This study addressed the strain along [1-100] under uniaxial stress required for a density of 5.294 g/cm³ in Sc3InN4 (R-3m), within 0.006 g/cm³. The density was calculated with PBE using VASP. Only the settings 0, +1.2, +2.4 and +3.6 % were available for the calculations.

The first run, at 0 %, gave 5.328 g/cm³. Because stretching a crystal usually lowers its density and the last result was too high, the search proceeded to +2.4 %. This run gave 5.253 g/cm³. A linear estimate based on the last two runs gave about +1.1 %, and the next calculation was made at the nearest setting, +1.2 %. It gave 5.291 g/cm³. With this value within the tolerance, the search ended.